The biaxial strain in the (10-10) plane at which the density of ScInO3 (R3c) comes to 5.608 g/cm³, within 0.009 g/cm³, is sought. Calculations were performed with PBEsol in VASP. No settings other than -1.5, -0.75, 0, +0.75 and +1.5 % were considered in the calculations.

A first run is made at 0 %. It gives 5.657 g/cm³. The next run used +1.5 %, which gave 5.567 g/cm³. This setting was chosen on the side indicated by physics, since stretching a crystal usually lowers its density and the preceding value was too high. The last two runs, joined by a straight line, place the target at about +0.82 %. At +0.75 %, the nearest setting available, 5.612 g/cm³ is obtained. This value lies within the tolerance, so the search was concluded after three runs.

For reference, all runs are collected below in the order in which they were performed.

```json
[
  {"strain (%)": 0, "density (g/cm³)": 5.657},
  {"strain (%)": 1.5, "density (g/cm³)": 5.567},
  {"strain (%)": 0.75, "density (g/cm³)": 5.612}
]
```